We look for the crystal among 14 films with (10-10) faces whose maximum atomic spin moment is 2.776 μB, within 0.100 μB, and calculate the maximum atomic spin moment of one candidate at a time with PBEsol in GPAW. For each candidate, earlier calculations already provide the density of states near the Fermi level. The following table summarises these values.

| candidate | crystal structure | film | DOS within 0.2 eV of the Fermi level (states/eV per atom) |
|---|---|---|---|
| CoNi(10-10) | R-3m | 3.5 Å | 1.35 |
| K2RhF6(10-10) | P-3m1 | 14.8 Å | 0.81 |
| Co2Cu(10-10) | P-3m1 | 6.4 Å | 1.07 |
| CrPdSb2(10-10) | P-3m1 | 7.1 Å | 0.55 |
| CoCu(10-10) | P-3m1 | 8.6 Å | 0.68 |
| CrPtSbP(10-10) | – | 7 Å, P at the surface | 0.57 |
| NbV3C2(10-10) | – | 10 Å, Nb at the surface | 0.74 |
| Nb4V2C3(10-10) | – | 8 Å, V at the surface | 0.82 |
| Co2Rh(10-10) | P-3m1 | 8.9 Å | 1.26 |
| Mn3Sb2As(10-10) | – | 10 Å, As at the surface | 0.62 |
| Zr3Ti(10-10) | – | 11 Å, Ti at the surface | 1.55 |
| CrFeSb2(10-10) | P-3m1 | 10.2 Å | 0.93 |
| CrPtSbAs(10-10) | – | 7 Å, As at the surface | 0.51 |
| MnCrTe2(10-10) | P-3m1 | 14.2 Å | 0.57 |

For films with (10-10) faces, earlier results link a higher density of states near the Fermi level to a smaller maximum atomic spin moment in most cases, and the search relies on this link.

The first candidate is NbV3C2(10-10), and its maximum atomic spin moment is 0.031 μB. Too low, so we pick a crystal with a lower density of states near the Fermi level. The choice is CrPtSbAs(10-10), at 0.51 states/eV per atom, which gives 2.952 μB. A straight line through the last two results puts the target at a density of states near the Fermi level of about 0.52 states/eV per atom. Of the candidates left, CrPdSb2(10-10) comes nearest with 0.55 states/eV per atom, and it gives 2.858 μB. This crystal fits the target of 2.776 μB, and the search concludes after three runs in total.